**On the strain along [010] under uniaxial stress required for a chosen band gap in GaSBr (Pmmn)**

The task is to determine the strain along [010] under uniaxial stress that brings the band gap of GaSBr (Pmmn) to 1.331 eV ± 0.008 eV, by calculations with revPBE+D3 in GPAW. No setting other than -3.6, -2.4, -1.2 and 0 % is available for a run.

The search begins at 0 %, which gives 1.480 eV. A value too high at the extreme setting leaves settings on one side only. Of these, -1.2 % comes next. Its result is 1.431 eV. By a linear estimate from the two most recent runs, the target lies at about -3.6 %. At -3.6 %, the nearest available setting, the result is 1.327 eV. This is within the tolerance, and the search ends.

Below, the same runs appear in tabular form, earliest first.

```
strain (%)  band gap (eV)
0                   1.480
-1.2                1.431
-3.6                1.327
```